Problem: determine the pressure that gives CoPtW2 (Pmm2) a volume per atom of 13.988 Å³ ± 0.020 Å³. Method: PET-MAD-S 1.6, as run in UPET. For this question, the available settings are 0, 2, 4 and 8 GPa only.

A first calculation at 0 GPa gives 14.177 Å³. Result so far: too high. Physical basis for the next step: pressure lowers the volume per atom. Next setting: 2 GPa, giving 14.082 Å³. A straight line through the last two points puts the target near 4.0 GPa. We run at 4 GPa, the nearest available setting, and obtain 13.990 Å³. This agrees with the target of 13.988 Å³ to within the tolerance, which ends the search after three runs.